## Searching among crystals that contain ruthenium for a chosen density of states near the Fermi level

The aim is to find which of 12 crystals that contain ruthenium has a density of states near the Fermi level of 0.43 states/eV per atom, within 0.04 states/eV per atom. The density of states near the Fermi level is calculated with WC in FLEUR MaX-R8.1, one candidate at a time. The crystal structures used here had been relaxed beforehand with PBE. The mean atomic mass of each candidate is known beforehand and appears in the table below.

| candidate | structure | mean atomic mass (u) |
|---|---|---|
| Ba2TaRuO6 | P4/mmm | 65.27 |
| RuBiO3 | R3c | 71.61 |
| Co6RuW | P-6m2 | 79.81 |
| IrRu | CsCl type | 146.64 |
| NiIrRuSi6 | I4mm | 57.83 |
| Fe5Pt2Ru | Cmmm | 96.31 |
| SrRuO3 | Cmcm | 47.34 |
| Al2NiRu | P4/mmm | 53.43 |
| RuO2 | rutile | 44.36 |
| CoNiRu2 | Pmmm | 79.94 |
| RuPbO3 | cubic perovskite | 71.25 |
| Al2NiCuRu | I4mm | 55.45 |

Previous work on crystals that contain ruthenium indicates that a higher mean atomic mass usually accompanies a higher density of states near the Fermi level. This relation helps decide which candidate to try next.

The first calculation, for Al2NiRu, yields a density of states near the Fermi level of 0.35 states/eV per atom. Since the last result is too low, NiIrRuSi6 is chosen next for its higher mean atomic mass of 57.83 u. The calculation gives 0.41 states/eV per atom. Its result matches the target of 0.43 states/eV per atom within the tolerance, so the search stops after two runs with this crystal.